### Target mean nearest-neighbour distance for W2MoSi6 (C2/m) and the biaxial strain in the (010) plane that yields it

For W2MoSi6 (C2/m), the biaxial strain in the (010) plane is changed until the mean nearest-neighbour distance comes to 2.601 Å, within 0.001 Å. Method: MACE-MPA-0. Program: MACE. Runs are available only at -1, -0.5, 0, +0.5 and +1 %.

The search starts at 0 %. The result is 2.609 Å. The value so far is too high. Since stretching a crystal usually moves its atoms apart, the next setting is -0.5 %. It gives 2.601 Å. This meets the target of 2.601 Å. No further runs.